# Choosing the pressure that gives TiPdGe (half-Heusler) a target lattice thermal conductivity at 300 K

Problem: at which pressure does the lattice thermal conductivity at 300 K of TiPdGe (half-Heusler) reach 33.5 W/(m K), within 0.6 W/(m K)? We answer this with PET-OMat-S+D3(BJ) calculations in UPET 0.3.1. Calculations are available only at the following settings: 0, 5, 10 and 20 GPa.

A first calculation at 0 GPa returns 27.7 W/(m K). Since the opening run sat at an end of the available settings and fell short of the target, the search can move in one direction only. The next candidate is 10 GPa, which yields 33.1 W/(m K). Since this result is within the tolerance of the target, no further run is needed.